Question: which pressure brings the Young's modulus of CdSe (wurtzite) to 33.1 GPa, within 0.7 GPa? We use PBEsol calculations in VASP to find out. Only the settings 0, 2, 4 and 6 GPa can be used for the runs.

First we calculate at 0 GPa. This gives 40.5 GPa.

The result of the first run, at an end setting, is too high. This leaves settings on one side only. So 2 GPa is the next choice. It gives 36.9 GPa.

A straight line through the last two runs reaches the target at about 4.1 GPa. The nearest available setting is 4 GPa. It gives 33.0 GPa.

The result is within the tolerance. The search is done.